Using PBE in VASP 6.6.1, I looked for the share of Al replaced by Ga that brings the density of AlBPN (P3m1) to 3.884 g/cm³, to within 0.070 g/cm³. I should say that runs are possible at 0, 33.3, 66.7 and 100 % and at nothing in between.

The first setting tried was 0 %, and it gave 2.957 g/cm³. The first run was at one end of the available settings, and its result came out too low. That leaves only the settings on one side, so the next run used 66.7 %, which gives 3.885 g/cm³. This result is close enough to 3.884 g/cm³, so no further runs are needed. The search took two runs in total.